The mean nearest-neighbour distance of Pt6WMo2 (C2/m) is to be brought to 2.751 Å, within 0.001 Å, by choosing the strain along [001] under uniaxial stress. EAM calculations in LAMMPS are used. Runs can be made at -2.4, -1.6, -0.8 and 0 % only.

At 0 %, the first result is 2.748 Å.

A result that is too low at an extreme setting leaves settings on one side only. The search therefore continued with -1.6 %. This run gave 2.763 Å.

Since the target lies between the values at -1.6 % and 0 %, the next setting is -0.8 %. It yields 2.755 Å.

No available setting met the tolerance. The target of 2.751 Å lies between the results for -0.8 % and 0 %, but neither is close enough. The closer result came from 0 %, with 2.748 Å. A straight line between the two results reaches 2.751 Å at about -0.34 %.